This example searches among 9 crystals that contain tin. The goal is a volume per atom of 23.33 Å³, within 0.40 Å³. Each run calculates one candidate with LDA in SIESTA.

We start from the mean atomic mass, which is known for all candidates:

```
candidate          structure  mean atomic mass (u)
TiSn3Se6S2              P3m1                 78.50
SnSO                    Imma                 55.59
Ge3Sn4C                P-43m                 88.09
VSnSe2S2                P3m1                 65.29
BeSnAs2                  R3m                 69.39
BaSnO3      cubic perovskite                 60.81
SiSn2O2                I-4m2                 59.50
ZnSnO3                   R32                 46.42
ZnSnAsP           I2_12_12_1                 72.50
```

To choose, we look at earlier results for crystals that contain tin. There, a larger volume per atom mostly goes with a higher mean atomic mass.

1. Start with BaSnO3. Its volume per atom is 13.90 Å³.
2. Too low. We move to a higher mean atomic mass and choose Ge3Sn4C (88.09 u). This gives 24.77 Å³.
3. We are too high. A crystal with a lower mean atomic mass should help. TiSn3Se6S2 has 78.50 u and gives 23.22 Å³.

This crystal is the one we were looking for.